Finding a crystal with a given band gap among crystals that contain iodine

Goal: one of 11 crystals that contain iodine with a band gap of 2.32 eV, within 0.20 eV. Candidates are calculated singly with PBE in Quantum ESPRESSO 7.5.

For each candidate, the formation energy from earlier calculations is:

\begin{tabular}{lr}
\hline
candidate & formation energy (eV/atom) \\
\hline
RbSrIBr2 (P4/mmm) & -1.94 \\
K5ICl4 (P4/mmm) & -1.77 \\
Li4AgI5 (I4/mmm) & -1.09 \\
K2ReI3Cl3 (Fmm2) & -1.02 \\
Ag6IClO2 (P4/mmm) & -0.10 \\
Ag2SnPbI6 (P4/m) & -0.26 \\
CaMgPI (R3m) & -1.17 \\
CsPbIBr2 (Pmmm) & -1.28 \\
LiIO3 (P6\_3) & -0.97 \\
Co2SeI2O (P4mm) & -0.26 \\
CsRbICl (R3m) & -1.82 \\
\hline
\end{tabular}

For crystals that contain iodine, earlier results link a higher formation energy to a lower value of band gap in most cases. I pick candidates with this in mind.

1. My first run is for CsRbICl, and the result is 3.81 eV.
2. Too high, so I move to a higher formation energy and pick CsPbIBr2 (-1.28 eV/atom). The result is 2.43 eV.

This is the crystal I was looking for, so the search ends here.